**Screening of crystals of space group R-3m for a target mean nearest-neighbour distance**

Among 10 crystals of space group R-3m, a crystal with a mean nearest-neighbour distance of 2.9926 Å (tolerance 0.0300 Å) was sought. Each candidate was calculated in turn with MACE-MPA-0 in MACE.

Known values of the mean atomic mass for the candidates are tabulated below.

```
candidate    mean atomic mass (u)
ScIn3Fe2S8                     54
GaAl3N4                        26
ZnPbTe2                       132
MgPdO2                         41
MgSn3S4                        64
ZrTaNb2N4                      64
La4Hf3TiO14                    62
Zr2HfGe2O10                    44
NiCu5O8                        36
LaSiO                          61
```

The choice was guided by earlier results for crystals of space group R-3m, among which a higher mean atomic mass mostly went with a larger mean nearest-neighbour distance.

1. A first calculation for Zr2HfGe2O10 returned 2.0966 Å.
2. The value was below the target. ZnPbTe2 followed, with a higher mean atomic mass of 132 u, and yielded 3.0070 Å.

The requirement was met, and no further crystals were examined.